In this part we want to find the biaxial strain in the (001) plane at which the mean nearest-neighbour distance of In2AsP (P-4m2) reaches 2.5829 Å, within 0.0020 Å. To answer this we ran calculations with PBEsol in VASP. Our choice was restricted to the settings we could actually run, which were -1.2, 0, +1.2 and +2.4 %.

The first run, at 0 %, gives 2.5767 Å. So far the value is too low. We know that stretching a crystal usually moves its atoms apart, so the next step was +1.2 %, which gave 2.5865 Å. Neither 0 % nor +1.2 % gets within the tolerance of the target, even though 2.5829 Å lies between their results and no setting lies between them. The best we have is +1.2 % at 2.5865 Å. Interpolating linearly gives an estimate of about +0.8 %.